The question to be answered is which of 14 crystals of two elements has a volume per atom of 9.7 Å³, within 0.6 Å³. The volume per atom is calculated for one candidate at a time with PBEsol+D3(BJ) in the unnamed plane-wave code.

For all candidates, the mean atomic mass is known in advance. The values are as follows.

```
candidate    structure  mean atomic mass (u)
TaN              P-62m                    97
InP        zinc blende                    73
SnAs         rock salt                    97
LuH2          fluorite                    59
MgS        zinc blende                    28
Mo5Si3          I4/mcm                    71
CoO               R-3m                    37
AlNi         CsCl type                    43
HgTe             I-4m2                   164
AlN          rock salt                    20
MoS2             P-3m1                    53
In3Se       Cu3Au type                   106
ZrSi2             Cmcm                    49
In3Sb           P4/mmm                   117
```

Earlier results for crystals of two elements show a tendency for a higher mean atomic mass to go with a larger volume per atom, and this tendency guides the search.

For AlNi, taken first, the volume per atom comes out as 11.3 Å³.

The value lies above the target. A candidate with a lower mean atomic mass is therefore needed, and CoO, with 37 u, is calculated, giving 9.6 Å³.

This result is within the tolerance of the target, so the search among the crystals is complete.